## Searching among crystals that contain phosphorus for a chosen elastic constant C33

An elastic constant C33 of 109.5 GPa, within 5.0 GPa, is the target. The 12 candidates are crystals that contain phosphorus, and each is calculated individually with SevenNet-0 in SevenNet.

The candidates are listed below together with their mean nearest-neighbour distance. Each value is taken from earlier calculations.

| candidate | structure | mean nearest-neighbour distance (Å) |
|---|---|---|
| In3Sb2P | I4/mmm | 2.8166 |
| Al2In4Sb5P | P3m1 | 2.7231 |
| Al5As4P | I-4 | 2.4316 |
| Gd2GaAu2P | P-6m2 | 2.7648 |
| Fe4AsP | P4mm | 2.3051 |
| AlInAsP | P3m1 | 2.4940 |
| Sr2Ti2P2OF2 | I4/mmm | 2.3438 |
| CoCuSbP | P3m1 | 2.3518 |
| In2AsP | P-4m2 | 2.6043 |
| YPbPS | P4/mmm | 2.9030 |
| GaBP2 | R3m | 2.0584 |
| Al5SbP2N2 | R3m | 2.1074 |

For crystals that contain phosphorus, earlier results link mean nearest-neighbour distance and elastic constant C33. Those with a larger mean nearest-neighbour distance mostly have a lower elastic constant C33. This relation guides the choice.

The first candidate, GaBP2, gives 186.4 GPa.

Since the result lies above the target, a crystal with a larger mean nearest-neighbour distance is taken next: CoCuSbP, at 2.3518 Å, which gives 162.0 GPa.

Since the result is too high, In2AsP is chosen next for its larger mean nearest-neighbour distance of 2.6043 Å. It yields 68.3 GPa.

A straight line through the last two results puts the target at a mean nearest-neighbour distance of about 2.4933 Å. Of the crystals left, AlInAsP comes nearest (2.4940 Å) and gives 113.6 GPa.

The result meets the target of 109.5 GPa within the tolerance. This crystal is the one sought, and the search ends after four runs.